Which of 8 crystals that contain germanium has a minimum optical phonon frequency of 102 cm⁻¹, within 5 cm⁻¹? We calculate the minimum optical phonon frequency for one candidate at a time with PET-MAD-S 1.6 in UPET.

Earlier calculations give the volume per atom of each candidate:

| candidate | structure | volume per atom (Å³) |
|---|---|---|
| NbRuGe | P-6m2 | 15.4 |
| MoGe2 | I4/mmm | 15.0 |
| Al2Ga5Ge | P3m1 | 21.8 |
| OsGe | P2_13 | 14.8 |
| SiGe5N8 | F-43m | 9.6 |
| GeSn4C3 | Amm2 | 18.9 |
| ZrGeO4 | I4_1/a | 10.5 |
| ZrIr3Si3Ge | Pm | 15.7 |

For crystals that contain germanium, earlier results show that a larger volume per atom mostly goes with a lower minimum optical phonon frequency. This guides the choice.

1. Starting with ZrGeO4, we obtain 165 cm⁻¹.
2. The result exceeds the target, so a larger volume per atom is needed. OsGe has 14.8 Å³ and gives 103 cm⁻¹.

This crystal fits. No further candidate is needed.